Choice of biaxial strain in the (001) plane for a target mean nearest-neighbour distance in Cs2SnPbI6 (P4/m)

For Cs2SnPbI6 (P4/m) I look for the biaxial strain in the (001) plane that brings the mean nearest-neighbour distance to 3.2482 Å within 0.0020 Å. The runs are PET-OMAD-S calculations done in UPET. I can only run calculations at the following settings: -3, -2, -1 and 0 %.

A first calculation at 0 % yields 3.2618 Å. I next try -1 %, because the current value is too high and stretching a crystal usually moves its atoms apart. The run gives 3.2488 Å. With this value inside the tolerance, the search is complete after two runs.